Finding the biaxial strain in the (001) plane at which Ti2Sn2Te3S5 (Pm) reached a chosen volume per atom

For Ti2Sn2Te3S5 (Pm), the biaxial strain in the (001) plane was varied to bring the volume per atom to 24.28 Å³, within 0.06 Å³. Each run was a PBE+D3(BJ) calculation in VASP. Because runs were possible at -2.4, -1.2, 0, +1.2 and +2.4 % only, the search was restricted to this set of settings.

At 0 %, the first calculation gave 23.74 Å³. At this point the value was too low. From physics, stretching a crystal usually gives it more volume. Following this, +1.2 % was run next and gave 24.08 Å³.

A linear estimate from the last two runs put the target at about +1.9 %. The closest setting available was +2.4 %, and the run there gave 24.32 Å³. The run at +2.4 % gave 24.32 Å³, which met the target of 24.28 Å³. In total, three runs were needed.